**Finding the biaxial strain in the (100) plane that gives Hf2Ge (I4/mcm) the density of states near the Fermi level I want**

Which biaxial strain in the (100) plane brings the density of states near the Fermi level of Hf2Ge (I4/mcm) to 0.370 states/eV per atom, within 0.008 states/eV per atom, can be answered with r2SCAN calculations in GPAW 26.7.0, and that is what was done here. We can run the calculation at -1.5, 0, +1.5 and +3 % and at no other setting.

The first run, at 0 %, gives 0.325 states/eV per atom. The result lies below the target, and a second run at -1.5 % is needed to see which way the value moves. It comes out at 0.307 states/eV per atom. Drawing a straight line through the two most recent points puts the target near +3.7 %, so the next run is at +3 %, the closest setting available, and it yields 0.393 states/eV per atom. A linear estimate from the last two results points to roughly +1.8 %. Running at +1.5 %, the nearest setting to that, gives 0.353 states/eV per atom. Since +1.5 % and +3 % are neighbours and their results fall on either side of 0.370 states/eV per atom, there is no setting left between them to try. Neither is within the tolerance, so the best we can report is +1.5 % with 0.353 states/eV per atom, along with a linear estimate of about +2.1 % for where the target would be reached.

Putting the runs together in the order they were made gives the following table.

| strain (%) | DOS within 0.2 eV of the Fermi level (states/eV per atom) |
|---|---|
| 0 | 0.325 |
| -1.5 | 0.307 |
| 3 | 0.393 |
| 1.5 | 0.353 |